Finding a crystal with the required band gap among crystals that contain chlorine

The band gap is to be 2.104 eV, within 0.200 eV, for one of 14 crystals that contain chlorine. Candidates are calculated singly with PBE, using FLEUR. The crystal structures had previously been relaxed with r2SCAN. The table gives the known mean atomic mass of each candidate.

```
candidate,structure,mean atomic mass (u)
SrClF,P4/nmm,47.36
Rb2TiCl6,Fm-3m,47.94
CaCl2,Pnnm,36.99
Cs2TiCl6,Fm-3m,58.49
LiCl,rock salt,21.20
NaAgCl2,P4/mmm,50.44
Li2BrCl,P4/mmm,32.31
CsSnIBrCl,P4/mmm,98.77
BaSrCl2F2,Imma,55.64
CsPbI2Cl,P4/mmm,125.87
Sr2Cl2O,Cmmm,52.43
LiAgCl2,R-3m,46.43
NaHgCl3,cubic perovskite,65.99
Cd2AsCl,P-6m2,83.80
```

We are guided by earlier results for crystals that contain chlorine: where the mean atomic mass is higher, the band gap is mostly smaller.

First, LiCl: 6.451 eV. Too high. We therefore take NaHgCl3, whose mean atomic mass is higher (65.99 u), and obtain 0.000 eV. A linear estimate from the last two results gives a mean atomic mass of roughly 51.38 u. The closest remaining candidate is NaAgCl2, at 50.44 u, which gives 1.344 eV. Linearly, the target corresponds to a mean atomic mass of about 41.65 u. Among the remaining crystals, CaCl2, with 36.99 u, is nearest. It gives 5.452 eV. A straight line through the last two results puts the target at a mean atomic mass of about 47.95 u. Of those left, Rb2TiCl6 is nearest (47.94 u) and gives 2.143 eV. This crystal therefore meets the requirement, which ends the search.